### Finding the biaxial strain in the (001) plane that gives Zr3HfO8 (P-4m2) the wanted density

We look for the biaxial strain in the (001) plane at which Zr3HfO8 (P-4m2) has a density of 7.024 g/cm³, within 0.030 g/cm³, and run MACE-MPA-0+D3(BJ) calculations in MACE to find it. We can run the calculations only at -3, -1.5, 0, +1.5 and +3 %.

Our first run uses +3 % and returns 6.702 g/cm³.
With the value too low, we turn to 0 %, because stretching a crystal usually lowers its density. This run gives 7.030 g/cm³.
That is close enough to the target of 7.024 g/cm³, and the search ends.
Exactly 7.024 g/cm³ would come at about +0.05 %, by interpolation between the runs.